**Determination of the biaxial strain in the (0001) plane that yields a target density in AlGa4P4N (R3m)**

This section determines the biaxial strain in the (0001) plane at which the density of AlGa4P4N (R3m) equals 4.113 g/cm³ to within 0.010 g/cm³, using HSE06 calculations in the unnamed plane-wave code. The available runs are restricted to -4.5, -3, -1.5 and 0 %, and no intermediate settings can be computed.

A first calculation at −4.5 % gives 4.317 g/cm³. The current value is too high. It is known that stretching a crystal usually lowers its density. The search therefore moves to −3 %, which yields 4.215 g/cm³. The straight line through the two most recent results meets the target at roughly −1.5 %. At −1.5 %, the nearest setting that can be used, the calculation gives 4.117 g/cm³. Since this is within the tolerance, the search terminates here, having required three runs.